Using PBEsol in GPAW 26.7.0, we search for the biaxial strain in the (001) plane at which the band gap of ZnS (zinc blende) comes to 2.041 eV, allowing a deviation of 0.005 eV. The calculations cover only the settings -1, -0.5, 0, +0.5 and +1 %.

A first calculation at 0 % returns 2.087 eV.
The value exceeds the target, and one point alone gives no direction. We therefore run at +0.5 % and find 2.043 eV.
This lies within the tolerance, and the search ends after two runs.